Using SevenNet with SevenNet-0, the surface energy is calculated for candidates from 11 films that contain iridium, one at a time, until one reaches 2.034 J/m² within 0.040 J/m².

The candidates and their mean nearest-neighbour distance, as obtained in earlier calculations, are tabulated below.

```
candidate,crystal structure,film,mean nearest-neighbour distance (Å)
HfCoIrSi2(110),Cmme,7.1 Å,2.36
PdIrSi2(100),Pmn2_1,3.5 Å,2.39
IrRuO4(010),Cmmm,9.5 Å,1.94
NiPd2IrGe2(010),P2_1/m,7.5 Å,2.42
NiIr(110),P4/mmm,3.8 Å,2.54
AlIr(110),CsCl type,4.2 Å,2.49
Li2GaIr(110),F-43m,4.2 Å,2.46
PtIrO4(100),P-42_1m,6.9 Å,1.96
Al3NiCuIr(110),P4mm,4.2 Å,2.48
IrSn(11-20),NiAs type,6.1 Å,2.68
Na4IrO4(001),I4/m,4.8 Å,2.08
```

Earlier results for films that contain iridium show that those with a larger mean nearest-neighbour distance mostly have a higher surface energy, and this guides the choice of candidates.

First to be calculated is PtIrO4(100), with a surface energy of 0.927 J/m². Since the result is below the target, NiIr(110) is chosen next for its larger mean nearest-neighbour distance of 2.54 Å. Its result is 2.027 J/m². This is the crystal that was sought, and the search ends here.